Which pressure sets the product of resistivity and mean free path of ZrH2 (I4/mmm) to a given value

The aim is the pressure at which ZrH2 (I4/mmm) has a product of resistivity and mean free path of 19.07 ×10⁻¹⁶ Ω m² (tolerance 0.04 ×10⁻¹⁶ Ω m²). Runs were done with PBEsol in Quantum ESPRESSO 7.5. There are no runs outside 0, 4, 8 and 12 GPa, so intermediate settings cannot be checked.

A first run at 0 GPa yields 19.66 ×10⁻¹⁶ Ω m².

Result of the first run is too high, and it was taken at the outermost setting. The search therefore continues on the only side left, with 4 GPa, giving 19.48 ×10⁻¹⁶ Ω m².

A straight line through the last two runs hits the target at about 13.1 GPa. The nearest available setting is 12 GPa, which gives 18.76 ×10⁻¹⁶ Ω m².

A straight-line estimate through the last two runs gives about 8.6 GPa. Running the nearest setting, 8 GPa, yields 19.05 ×10⁻¹⁶ Ω m².

That is within the tolerance of the target, so the search stops here after four runs.